The question here is at which biaxial strain in its plane the film height of FeI2 (single layer) reaches 3.154 Å, within 0.007 Å, and calculations with PBE in GPAW are used to answer it. At our disposal are runs at the settings -2.4, -1.2, 0, +1.2 and +2.4 % and at no others, and it is within this set that the answer has to be found.

Starting at 0 %, one obtains 3.229 Å. The value so far lies above the target, but one run alone does not reveal the direction in which to move, so a second is made at -2.4 %, giving 3.301 Å. A straight line through the last two runs reaches the target at about +2.5 %. The nearest available setting is +2.4 %, which gives 3.157 Å. That is close enough to 3.154 Å, so no further run is needed.

A complete record of the runs, listed in the order of their execution, is given in the table below.

```
strain (%)  height (Å)
0                3.229
-2.4             3.301
2.4              3.157
```